At which biaxial strain in the (0001) plane does the volume per atom of CuPtSn2 (P-3m1) come to 18.768 Å³, within 0.030 Å³? This was determined from LDA calculations in VASP. Within this study, runs can be made at -1, 0, +1 and +2 % and at no other setting.

A first calculation at −1 % results in 18.561 Å³. At this stage the result was too low. It is known that stretching a crystal usually gives it more volume, so 0 % was chosen next, giving 18.771 Å³. This lies within the tolerance, and the search for 18.768 Å³ ended after two runs. By interpolation between the calculated points, 18.768 Å³ is attained at about −0.01 %.